# Finding the share of P replaced by As that gives Al2Ga3P5 (Cm) a chosen mean nearest-neighbour distance

This search asks which share of P replaced by As gives Al2Ga3P5 (Cm) a mean nearest-neighbour distance of 2.3633 Å, with a tolerance of 0.0050 Å. The answer comes from a series of calculations with PBE+D3(BJ) in GPAW. Only 0, 40, 60, 80 and 100 % are available as settings for the runs, and any answer must be chosen from among them.

We begin with a first run at 100 %, which gives 2.4594 Å. Since the first run sat at the edge of the available settings and its value was too high, all remaining candidates lie on one side. Of these, 60 % comes next, and it gives 2.3946 Å. A straight line through the last two runs reaches the target at about 41 %. The nearest setting available is 40 %, and it gives 2.3818 Å. A linear estimate from the last two runs points to roughly 11 %. The nearest setting we can use is 0 %, which gives 2.3645 Å. That result is close enough to the target, 2.3633 Å, and the search ends after four runs.